**Search among crystals of space group P-1 for a crystal with a prescribed formation energy**

We sought which of 11 crystals of space group P-1 has a formation energy of -0.846 eV/atom, within 0.100 eV/atom, calculating the formation energy one candidate at a time with PBEsol in VASP.

From earlier calculations, the volume per atom is available for all candidates. These values are listed below.

| candidate | volume per atom (Å³) |
|---|---|
| Hf2SiGeO8 | 10.4 |
| Ca2MgBi2H4O10 | 12.2 |
| Ag4TeO5 | 13.8 |
| Li4V2WMoO8 | 8.5 |
| TaVO5 | 11.0 |
| WMoO6 | 13.5 |
| HfTa2WO8 | 11.7 |
| WSe3 | 22.6 |
| La4ScIn3O12 | 13.7 |
| Ta2NbWS8 | 19.3 |
| YNbO4 | 12.2 |

Among crystals of space group P-1, a larger volume per atom has mostly gone with a higher formation energy in earlier results, and the choice of candidates is guided by this.

Calculated first, TaVO5 has a formation energy of -2.595 eV/atom. Being too low, this led us to a candidate with a larger volume per atom, namely Ta2NbWS8 (19.3 Å³), for which the calculation gives -0.820 eV/atom. This matches the target of -0.846 eV/atom within the tolerance, so this crystal is the one in question.